### Target mean nearest-neighbour distance of Hf5N5O2 (C2/m) and the corresponding biaxial strain in the (001) plane

The aim is to establish, by PET-OMat-S calculations in UPET, the biaxial strain in the (001) plane at which the mean nearest-neighbour distance of Hf5N5O2 (C2/m) equals 2.175 Å to within 0.001 Å. Calculations can only be run at the following settings: -1.6, -0.8, 0, +0.8 and +1.6 %.

The first run, at 0 %, gives 2.169 Å.
It is known that stretching a crystal usually moves its atoms apart. As the present value is too low, the next run uses +1.6 %, which returns 2.180 Å.
On a linear estimate the target lies at roughly +0.87 %, so the next run was at +0.8 %. It gives 2.175 Å.
The result is within tolerance of the target of 2.175 Å, and the search closes here.

All calculations referred to above are set out below in the order performed.

\begin{tabular}{lr}
\hline
strain (\%) & mean nearest-neighbour distance (Å) \\
\hline
0 & 2.169 \\
1.6 & 2.180 \\
0.8 & 2.175 \\
\hline
\end{tabular}